This search looks for the biaxial strain in the (001) plane that brings the mean nearest-neighbour distance of Si3Ge3N8 (Imm2) to 1.8448 Å within 0.0009 Å, using UPET with PET-MAD-S 1.6. The settings available for a run are -2.25, -1.5, -0.75 and 0 %, and nothing in between.

Our first setting is 0 %, which gives 1.8496 Å. The current result is too high. It is known that stretching a crystal usually moves its atoms apart, so the search continues with −0.75 %. This gives 1.8446 Å. Since the value is within the tolerance, the workflow stops at this point. For exactly 1.8448 Å, interpolation between the runs gives a setting of roughly −0.720 %.